The search covers 14 crystals that contain zinc, with the aim of finding a Young's modulus of 71.6 GPa (tolerance 4.0 GPa). Candidates were calculated one after another with PET-OMat-S in UPET 0.3.1. Values of the mean nearest-neighbour distance from earlier calculations are collected below for all candidates.

```
candidate      structure  mean nearest-neighbour distance (Å)
ZnSnAsP               Cc                               2.4621
Zn2AlAgS4          I-42m                               2.3328
MgHf4ZnI2N6       I4/mmm                               2.2969
ZnCo3F8             P2/m                               2.0543
Zn7CdTe4Se2S2         Pm                               2.5284
ZnCuAgSnSe4           P1                               2.4954
Zn5NiCu4          P4/mmm                               2.5730
Ac2ZnSn          Heusler                               3.4762
MgZn3O4            Pm-3m                               2.1606
CdZnS2             P-4m2                               2.4242
HfZnPd6           P4/mmm                               2.7719
Zn2AlAgTe4         I-42m                               2.6800
ZnBe3Se3S            R3m                               2.2213
YZnCu               Imm2                               2.6867
```

Within crystals that contain zinc, earlier results link a larger mean nearest-neighbour distance to a lower Young's modulus in most cases. The candidates were chosen on this basis. First, ZnCuAgSnSe4 was calculated. The result is 50.3 GPa. This is below the target, so a crystal with a smaller mean nearest-neighbour distance was chosen next: Zn2AlAgS4, whose mean nearest-neighbour distance is 2.3328 Å. It gives 71.0 GPa. This crystal meets the criterion, and the search stops here.